To identify which of 12 crystals that contain sulfur has a volume per atom of 25.8 Å³ within 0.4 Å³, we calculate the candidates one at a time with AM05 in SIESTA.

The table collects the mean atomic mass of the candidates, which we know before starting.

<table>
<tr><th>candidate</th><th>mean atomic mass (u)</th></tr>
<tr><td>ZnCd3S4 (P-43m)</td><td>66.36</td></tr>
<tr><td>HgS (P4_2/mnm)</td><td>116.33</td></tr>
<tr><td>ZnCd3S4 (Cm)</td><td>66.36</td></tr>
<tr><td>Ti2SN2 (Cmc2_1)</td><td>31.16</td></tr>
<tr><td>PbS (zinc blende)</td><td>119.63</td></tr>
<tr><td>Cu3SbS4 (I-42m)</td><td>55.08</td></tr>
<tr><td>InCuTeS (I2_12_12_1)</td><td>84.51</td></tr>
<tr><td>Mg3ZnS4 (P4/mmm)</td><td>33.32</td></tr>
<tr><td>MnCdS2 (Cm)</td><td>57.87</td></tr>
<tr><td>AlGaTeS2 (Imm2)</td><td>57.69</td></tr>
<tr><td>AlMo4S8 (F-43m)</td><td>51.33</td></tr>
<tr><td>MnS2 (Pa-3)</td><td>39.69</td></tr>
</table>

Earlier results for crystals that contain sulfur show that those with a higher mean atomic mass mostly have a larger volume per atom, and this trend guides the choice among the candidates. The search begins with MnCdS2, which yields 22.6 Å³. Being below the target, this points to a crystal with a higher mean atomic mass, and ZnCd3S4 (P-43m), at 66.36 u, yields 23.7 Å³. A linear estimate from the last two points suggests a mean atomic mass near 82.57 u. The closest remaining candidate is InCuTeS, at 84.51 u, giving 25.7 Å³. This crystal therefore matches the target of 25.8 Å³, and the search stops after three runs.